## Searching crystals of three elements for a given formation energy

The runs below search 14 crystals of three elements for one whose formation energy is -0.483 eV/atom, allowing 0.050 eV/atom either way. Each run covers one candidate and uses MACE-MPA-0 in MACE 0.3.16. For each candidate, the mean nearest-neighbour distance is already known from previous calculations. These values are listed below.

| candidate | structure | mean nearest-neighbour distance (Å) |
|---|---|---|
| Al2CO | I-42d | 1.94 |
| CdHg3S4 | P-43m | 2.59 |
| NiPdSi | half-Heusler | 2.43 |
| Zn5SeS4 | Cm | 2.37 |
| Nb6InCd | Pm-3 | 2.72 |
| NbMoN | P3m1 | 2.13 |
| SmGa3Pd | I-4m2 | 2.65 |
| Ge5Se2S3 | Imm2 | 2.61 |
| Hf3TiB4 | Cmmm | 2.36 |
| MgAl2O4 | R3m | 1.88 |
| MnFeNi6 | Cmmm | 2.49 |
| Cu2GeSe3 | Cm | 2.39 |
| AlFe2Co3 | P-3m1 | 2.46 |
| Li7MnAs4 | P-42m | 2.49 |

For crystals of three elements, the mean nearest-neighbour distance and the formation energy have mostly risen together in earlier results. Those with a larger mean nearest-neighbour distance tend to have a higher formation energy, and this guides the choice.

The search starts with Hf3TiB4, whose formation energy turns out to be -0.390 eV/atom. The last result is too high, so a crystal with a smaller mean nearest-neighbour distance is next: NbMoN, whose mean nearest-neighbour distance is 2.13 Å. It gives -0.497 eV/atom. This crystal meets the target of -0.483 eV/atom, which ends the search.